Target: a maximum atomic spin moment of 0.90 μB, within 0.10 μB, among 11 crystals that contain platinum. Candidates are computed in turn with TPSS in VASP 6.6.1.

Each candidate's mean nearest-neighbour distance, taken from earlier calculations:

| candidate | mean nearest-neighbour distance (Å) |
|---|---|
| NiPt2 (fluorite) | 2.478 |
| MnCoNiPt (Pmmm) | 2.576 |
| Mn2CoPt (P4/mmm) | 2.538 |
| MnFeCoPt (P4mm) | 2.509 |
| Ni3Pt (Cu3Au type) | 2.560 |
| MnNiPdPt (Pmmm) | 2.653 |
| MnPt3 (Cu3Au type) | 2.760 |
| MnCoPdPt (P4mm) | 2.524 |
| CoNi4PdPt2 (Pmmm) | 2.540 |
| MnGaPt2 (Heusler) | 2.674 |
| FeCoNi4Pt2 (Pmmm) | 2.569 |

Since a larger mean nearest-neighbour distance has mostly meant a larger maximum atomic spin moment for crystals that contain platinum in earlier results, the next candidate is picked by its mean nearest-neighbour distance.

1. MnGaPt2 comes first. Its maximum atomic spin moment is 3.78 μB.
2. This is too high. The next candidate should have a smaller mean nearest-neighbour distance. NiPt2, at 2.478 Å, gives 0.94 μB.

The result meets the target of 0.90 μB, which ends the search with this crystal.